### Search over pressure for the density of Sr (fcc)

Target: density of 2.92 g/cm³ for Sr (fcc), within 0.02 g/cm³. Setting to vary: pressure. Calculations with PET-OMAD-S in UPET 0.3.1. Settings are limited to 0, 0.5, 1 and 1.5 GPa. Other values cannot be run.

First run at 0 GPa: 2.80 g/cm³. So far the value is too low. We know that pressure raises the density. That points to 1 GPa, which gives 3.02 g/cm³. By a straight line through the last two points, the target lies at about 0.55 GPa. The run at 0.5 GPa, the closest setting available, gives 2.92 g/cm³. That is within the tolerance. We stop here.

Full list of runs, in sequence:

```
pressure (GPa)  density (g/cm³)
0                          2.80
1                          3.02
0.5                        2.92
```